Calculations with r2SCAN in VASP are used to find the pressure at which the volume per atom of TaNb2AsO10 (Pm) equals 12.506 Å³ within 0.050 Å³. Runs are restricted to 0, 4, 8, 12 and 16 GPa, and the search is confined to these settings.

The search begins at 0 GPa, with a result of 13.293 Å³. It is known that pressure lowers the volume per atom. Because the current value is too high, the next run used 4 GPa and obtained 12.991 Å³. A linear estimate puts the target at roughly 10.4 GPa, so the next run is at 12 GPa, the closest setting. It gives 12.515 Å³. Since the result is within the tolerance, the search ends.